## Share of Ti replaced by Zr needed for a chosen maximum zone-centre vibration frequency in TiNiSn (half-Heusler)

Question: at which share of Ti replaced by Zr does the maximum zone-centre vibration frequency of TiNiSn (half-Heusler) reach 243.37 cm⁻¹, within 2.00 cm⁻¹? We answer this with PBEsol calculations in VASP 6.6.1. Runs can be done at 0, 25, 50, 75 and 100 % and nowhere else. Any answer has to come from one of these settings.

At 25 %, the first calculation gives 263.37 cm⁻¹. We are above the target. With one point the direction is unclear, so the next run is at 50 %. It yields 258.21 cm⁻¹. The last step went the right way but not far enough. The next run is further on, at 75 %. It gives 244.66 cm⁻¹. This value is close enough to the target of 243.37 cm⁻¹. The search took three runs.

Here is the full list of runs. The order is the order in which they were made.

| share replaced (%) | max. vibration at Γ (cm⁻¹) |
|---|---|
| 25 | 263.37 |
| 50 | 258.21 |
| 75 | 244.66 |